The question is at which strain along [001] under uniaxial stress the volume per atom of Si7Ge (Pm) reaches 20.22 Å³, within 0.03 Å³. It is answered by r2SCAN calculations in VASP. Runs may be carried out at -2.4, -1.2, 0, +1.2 and +2.4 %, and at no other settings.

A first run at 0 % gives 20.39 Å³.

It is known that stretching a crystal usually gives it more volume. With the current value too high, the search was therefore moved to -1.2 %, which gave 20.23 Å³. With this, the target of 20.22 Å³ is met within the tolerance, and the search is ended.